The aim is to find the pressure at which AlAuO2 (R-3m) attains a volume per atom of 11.064 Å³ (tolerance 0.020 Å³). Calculations with PBE+D3 in CP2K 2026.2 are used to answer this. Only the settings 0, 1.5, 3 and 6 GPa are accessible to the calculations.

Starting at 1.5 GPa, the value obtained is 10.950 Å³. At this stage the result is too low. It is known that pressure lowers the volume per atom. The search therefore moves to 0 GPa, where the value is 11.064 Å³. This lies within the tolerance, and the search ends here.